Crystals of space group R3m that contain phosphorus selected by their longitudinal speed of sound

Using PBEsol in the unnamed plane-wave code, we calculate the longitudinal speed of sound of 14 crystals of space group R3m that contain phosphorus one at a time until one reaches 5.203 km/s, within 0.200 km/s.

The known mean atomic mass of each candidate is shown below.

```
candidate,mean atomic mass (u)
Ga5AsP3N,53.0
Al5AsP3N,31.7
AlIn4P5,64.1
In4SbP3,84.2
CuAg3Ge4P4S4,58.1
In5Sb3P2,100.1
AlB4As2P3,31.3
GaIn3SbP3,78.6
Al2In3P5,55.3
In7Sb2As4P,98.4
In5AsP3N,75.6
AlGa4As2P3,54.9
B7Sb2As2P3,40.1
AlIn3Sb3P,96.0
```

The choice of candidates is guided by earlier results for crystals of space group R3m that contain phosphorus, in which a higher mean atomic mass usually came with a lower longitudinal speed of sound.

The first candidate is B7Sb2As2P3, and its longitudinal speed of sound comes out as 7.856 km/s. Being above the target, this result leads us to In4SbP3, which has a higher mean atomic mass of 84.2 u. The calculation returns 4.217 km/s. The last two results, joined by a straight line, point to a mean atomic mass of about 72.3 u. We take In5AsP3N, whose mean atomic mass of 75.6 u is closest, and obtain 4.519 km/s. Fitting a straight line to the last two results places the target at a mean atomic mass of about 56.1 u. Among those left, Al2In3P5 with 55.3 u comes closest, and the calculation returns 5.578 km/s. Drawing a straight line through the two most recent results, the target corresponds to a mean atomic mass of roughly 62.5 u. Of the candidates left, AlIn4P5 (64.1 u) is nearest, and its result is 5.149 km/s. This crystal is therefore the one being looked for, and the search stops.